## Screening crystals that contain indium for a target elastic constant C11

The question is which of 8 crystals that contain indium has an elastic constant C11 of 94 GPa, within 7 GPa. The elastic constant C11 is calculated for one candidate at a time with MACE-MPA-0 in MACE.

Earlier calculations provide formation energy for all candidates, as summarised below.

\begin{tabular}{lrr}
\hline
candidate & structure & formation energy (eV/atom) \\
\hline
In5AsP4 & R3m & -0.2311 \\
V2InN & P6\_3/mmc & -0.6211 \\
LiInSe & P4/mmm & -0.4965 \\
ZnIn2SnO6 & R3 & -1.6932 \\
InAgSn2 & P-6m2 & 0.0557 \\
NaSrIn3P4 & P-43m & -0.3093 \\
LiInS2 & P3m1 & -0.8639 \\
TiIn3O6 & R3 & -2.0149 \\
\hline
\end{tabular}

The choice was guided by a trend seen in earlier results for crystals that contain indium: a higher formation energy mostly comes with a lower elastic constant C11. The search begins with LiInSe. Its elastic constant C11 comes out as 36 GPa. This is too low, so a crystal with a lower formation energy is taken next: LiInS2, with a formation energy of -0.8639 eV/atom. It gives 63 GPa. Too low a value is obtained, so the search moves to a lower formation energy. ZnIn2SnO6, at -1.6932 eV/atom, gives 248 GPa. No crystal meeting the criterion was identified in three runs. The required formation energy is estimated to lie between -1.6932 eV/atom and -0.8639 eV/atom, judging from the results obtained and the rule followed in the search. None of the candidates not yet computed has a value in that range. The best result was recorded for LiInS2: 63 GPa.